A search among films with (11-20) faces for a chosen surface energy

Using PET-MAD-S 1.6 in UPET 0.3.1, I calculated the surface energy for one candidate at a time, to find which of 16 films with (11-20) faces reaches 2.0 J/m² within 0.1 J/m². The following table gives the mean nearest-neighbour distance of the candidates, taken from earlier calculations.

```
candidate	crystal structure	film	mean nearest-neighbour distance (Å)
CsNaCl2(11-20)	R-3m	11.1 Å	2.90
Ge2PbC(11-20)	P-6m2	7.9 Å	2.11
Al5P3N2(11-20)	R3m	7.2 Å	2.07
SnPb2TeS2(11-20)	P3m1	4.3 Å	2.71
Ge3C(11-20)	P3m1	7.2 Å	2.12
ZrTi3N4(11-20)	R-3m	4.6 Å	2.08
CuAuSn2(11-20)	P-3m1	4.3 Å	2.60
ZrNbN2(11-20)	P-6m2	9.1 Å	2.16
AlAgO2(11-20)	R-3m	8.7 Å	1.90
ZnSiBi2(11-20)	R3m	9.0 Å	2.67
GeSiC2(11-20)	R3m	6.3 Å	1.69
Nb2BP(11-20)	P6_3/mmc	6.7 Å	2.29
ZrTaNb2N4(11-20)	P3m1	4.5 Å	2.06
MgZn3CdSe5(11-20)	R3m	4.1 Å	2.41
ZrC(11-20)	R3m	4.9 Å	2.08
TaNbN(11-20)	P3m1	4.6 Å	2.07
```

In earlier results for films with (11-20) faces, the mean nearest-neighbour distances and surface energies mostly move in opposite directions, a larger mean nearest-neighbour distance going with a lower surface energy. I used this when choosing among the candidates.

The first candidate was MgZn3CdSe5(11-20), for which the surface energy came out as 0.3 J/m².

Since this falls short of the target, I turned to a crystal with a smaller mean nearest-neighbour distance, namely AlAgO2(11-20) (1.90 Å), and obtained 1.4 J/m².

The result being too low, the next candidate was GeSiC2(11-20), which has a smaller mean nearest-neighbour distance (1.69 Å). It gave 2.0 J/m².

That result identifies the crystal I was looking for, and no further candidates were examined.